The question was which of 9 films with (100) faces that contain arsenic had an ionisation energy of 4.683 eV, within 0.030 eV. The ionisation energy was calculated for one candidate at a time with PBE in VASP 6.6.1.

Values of mean nearest-neighbour distance from earlier calculations were available for all candidates and are given below.

```
candidate         crystal structure   film  mean nearest-neighbour distance (Å)
In3SbAs2(100)                  Imm2  4.5 Å                               2.6665
Tl2Ag2AsCl(100)              Pmn2_1  9.2 Å                               2.6814
AlIn2AsP2(100)                 Imm2  8.3 Å                               2.4493
Al2Ga3As3P2(100)               Imm2  8.0 Å                               2.3921
LiMnAsO4(100)                   I-4  5.0 Å                               1.7790
Al4GaAs2P3(100)                Imm2  7.9 Å                               2.3733
GaIn2As3(100)                  Imm2  4.3 Å                               2.5092
Al4GaAs5(100)                  Imm2  6.1 Å                               2.4674
In3Sb2As(100)                  Imm2  6.9 Å                               2.7438
```

The choice of candidates followed earlier results for films with (100) faces that contain arsenic, in which a larger mean nearest-neighbour distance mostly came with a lower ionisation energy.

The search began with Al2Ga3As3P2(100), which gave 5.282 eV. The result was too high, so a crystal with a larger mean nearest-neighbour distance was taken next: In3Sb2As(100), whose mean nearest-neighbour distance is 2.7438 Å. It gave 4.700 eV. As this crystal met the target of 4.683 eV, it was taken as the result of the search.